The task is to find which of 11 crystals of space group P-4m2 that contain copper has a Young's modulus of 111 GPa, within 4 GPa. For this, the Young's modulus of one candidate after another is calculated with SevenNet-0, using SevenNet 0.13.0.

Earlier calculations have provided the volume per atom of all candidates. They are collected in the following table.

\begin{tabular}{lr}
\hline
candidate & volume per atom (Å³) \\
\hline
ZnCuO2 & 12.102 \\
KMnCuN2 & 14.524 \\
CuBiTe2 & 34.416 \\
Mn2NiCuSb2 & 18.163 \\
Mg2CuAgAs2 & 18.137 \\
Fe2Co3Cu3 & 11.365 \\
MgBe8CdCu2 & 10.334 \\
GaIn2Cu3Se6 & 24.463 \\
Rb3K3Cu2O2 & 33.399 \\
Mn2NiCuBiSb & 19.049 \\
CuSbTe2 & 33.068 \\
\hline
\end{tabular}

The choice of candidates can be guided by earlier results for crystals of space group P-4m2 that contain copper. In those, the Young's modulus was mostly lower when the volume per atom was larger.

1. The search is started with CuSbTe2. Its Young's modulus comes out as 12 GPa.
2. This result is too low, so a crystal with a smaller volume per atom is chosen next: MgBe8CdCu2, whose volume per atom is 10.334 Å³. It gives 113 GPa.

With this crystal the target is reached, so no further candidates need to be calculated.